At which biaxial strain in the (001) plane would the mean nearest-neighbour distance of Sb4Te5Se (R-3m) come to 2.9948 Å, within 0.0010 Å? We answered this with PBE+D3(BJ) runs in VASP. Runs were possible only at -2.25, -1.5, -0.75 and 0 %.

The first run, at −1.5 %, gave 2.9975 Å.

Because stretching a crystal usually moves its atoms apart, and the value so far was too high, we moved to −2.25 %. It gave 2.9920 Å. The target of 2.9948 Å fell between the results of two adjacent settings, −2.25 % and −1.5 %. Neither was within the tolerance, so the search found no setting. The closest result, 2.9975 Å, came from −1.5 %. A linear estimate placed the target near −1.87 %.